## Y2CuO4 (I4/mmm): determination of the pressure that yields a specified lattice parameter c

Calculations with PBEsol in Quantum ESPRESSO were used to establish at which pressure the lattice parameter c of Y2CuO4 (I4/mmm) comes to 11.478 Å, with a tolerance of 0.010 Å. The runs are restricted to the settings 0, 2, 4, 6 and 8 GPa.

An initial calculation at 0 GPa resulted in 11.555 Å. Because pressure usually shortens the lattice parameters, a result that is too high indicates on which side the next setting lies. 4 GPa was therefore run, giving 11.418 Å. From a straight line through the last two points, the target is expected at approximately 2.2 GPa, so the nearest available setting, 2 GPa, was used next, giving 11.484 Å. This lies within the tolerance, and the search was completed.